# Search over biaxial strain in the (001) plane for the density of ZnSe (zinc blende)

At which biaxial strain in the (001) plane does ZnSe (zinc blende) reach a density of 5.44 g/cm³, within 0.01 g/cm³? Runs with PBEsol in VASP 6.6.1 answer this. Runs are possible only at -2, -1, 0, +1 and +2 %.

The first calculation, at +2 %, returns 5.27 g/cm³.

As stretching a crystal usually lowers its density, a value that is too low calls for a step toward +1 %. That run gives 5.31 g/cm³.

A straight line through the last two runs reaches the target near −2.3 %. Nearest available setting −2 % gives 5.44 g/cm³.

That meets the target of 5.44 g/cm³ within tolerance. Search closed after three runs.